**Finding a crystal among crystals of space group Immm that has the wanted longitudinal speed of sound**

To find a longitudinal speed of sound of 7.295 km/s within 0.200 km/s among 8 crystals of space group Immm, we calculated the candidates one at a time with PBEsol in VASP 6.6.1.

Earlier calculations have already provided the mean nearest-neighbour distance for all candidates. They are:

| candidate | mean nearest-neighbour distance (Å) |
|---|---|
| Ag2Mo | 2.665 |
| Cs2PtS2 | 2.811 |
| Y2Sc3N5 | 2.275 |
| VPd2 | 2.662 |
| Rb6TeSe2 | 3.471 |
| TaPd2 | 2.761 |
| Li9Bi2Sb | 2.834 |
| NbPd2 | 2.776 |

Among crystals of space group Immm, a larger mean nearest-neighbour distance has mostly gone with a lower longitudinal speed of sound in earlier results, and the search uses that as a guide. A first calculation for Li9Bi2Sb gives a longitudinal speed of sound of 3.712 km/s. Since that is too low, we pick VPd2, whose mean nearest-neighbour distance is smaller at 2.662 Å. Its result is 5.721 km/s. That is too low, so next comes a crystal with a smaller mean nearest-neighbour distance: Y2Sc3N5, at 2.275 Å. It gives 8.635 km/s. No match this time. For the target (7.295 km/s), the results and the selection rule point to a mean nearest-neighbour distance somewhere between 2.275 Å and 2.662 Å, and none of the candidates left to try lies there. Closest so far: Y2Sc3N5, with 8.635 km/s.